# A crystal with a set volume per atom, sought among crystals of two elements

Using r2SCAN+SOC in the unnamed plane-wave code, we calculate the volume per atom of one candidate after another from 14 crystals of two elements until one comes within 1.00 Å³ of 13.20 Å³.

For each candidate we already know the mean atomic mass, as listed below.

| candidate | structure | mean atomic mass (u) |
|---|---|---|
| GaN | zinc blende | 42 |
| Mg2Sn | antifluorite | 56 |
| SnTe | rock salt | 123 |
| BeTe | zinc blende | 68 |
| KBr | rock salt | 60 |
| In2O3 | R-3c | 56 |
| BaTe | rock salt | 132 |
| CdF2 | fluorite | 50 |
| GaAs | zinc blende | 72 |
| InP | zinc blende | 73 |
| ZrO2 | P4_2/nmc | 41 |
| InP | wurtzite | 73 |
| InSb | zinc blende | 118 |
| SnSe2 | CdI2 type | 92 |

The choice is guided by earlier results for crystals of two elements, in which those with a higher mean atomic mass mostly have a larger volume per atom as well.

First, GaN is calculated, giving 11.38 Å³. The result is below the target. We therefore move to a higher mean atomic mass and take CdF2 (50 u), which gives 13.04 Å³. That matches the target, 13.20 Å³, and the search ends here.